The task is to find, among 12 crystals of space group Pnma, a crystal with a volume per atom of 10.1 Å³, to within 0.9 Å³. Each candidate is calculated separately with LDA in VASP. We start from what is known. The following table lists the mean atomic mass of each candidate.

| candidate | mean atomic mass (u) |
|---|---|
| Ca2Si | 36.1 |
| SbSI | 93.6 |
| TiB | 29.3 |
| MnIrSi | 91.7 |
| NiSi | 43.4 |
| Sr2Si | 67.8 |
| PtSi | 111.6 |
| CsPbI3 | 144.2 |
| ScCoSi | 44.0 |
| TiNiGe | 59.7 |
| Ba2Si | 100.9 |
| PdGe | 89.5 |

In earlier results for crystals of space group Pnma, crystals with a higher mean atomic mass mostly show a larger volume per atom. The choice of candidate follows this trend.

We start the search with Ca2Si and obtain 25.4 Å³. We are above the target, so the next crystal should have a lower mean atomic mass. TiB fits, with 29.3 u, and gives 10.2 Å³. That is close enough to 10.1 Å³, and the search ends with this crystal.